The pressure at which the density of ScZn2Se3F (P-6m2) reaches 5.95 g/cm³, within 0.02 g/cm³, is determined from calculations with r2SCAN in VASP 6.6.1. Only the settings 0, 2, 4 and 8 GPa could be sampled in the runs.

The first calculation, at 8 GPa, gives 6.27 g/cm³.

Because pressure raises the density, and the current value is too high, the search was moved to 2 GPa. There, 5.94 g/cm³ was obtained.

This is within the tolerance of the target, 5.95 g/cm³, and the search was ended after two runs.